Problem: at which biaxial strain in the (001) plane does the density of BaCu2O2 (I4_1/amd) reach 5.94 g/cm³, within 0.01 g/cm³? I answer this with r2SCAN calculations in VASP. Runs are only possible at 0, +1, +2 and +3 %.

I start at 0 %, which gives 5.97 g/cm³. +2 % is the next setting I try, because the value is too high and stretching a crystal usually lowers its density. It yields 5.83 g/cm³. The target lies between the results at 0 % and +2 %, so I try +1 %, which lies between them. It gives 5.90 g/cm³. No setting meets the tolerance. 0 % and +1 % are neighbours and bracket the target of 5.94 g/cm³, yet both miss it. I take 0 % as the closest, with 5.97 g/cm³, and note that linear interpolation puts the target at about +0.4 %.